# Finding the biaxial strain in the (001) plane that gives ScPO4 (I4_1/amd) a target in-plane stress

The aim is to find the biaxial strain in the (001) plane at which ScPO4 (I4_1/amd) has an in-plane stress of -2.7 GPa, to within 0.3 GPa. Calculations use PBEsol in VASP. Calculations can be done at -1, -0.5, +0.5 and +1 % only.

A first calculation at -0.5 % yields -1.4 GPa. The last result is too high, and more stretching needs more tensile stress. The next setting is -1 %. It yields -2.8 GPa.

This meets the target. At -1 % the value is -2.8 GPa. The search took two runs. By interpolation, a value of exactly -2.7 GPa corresponds to about -0.964 %.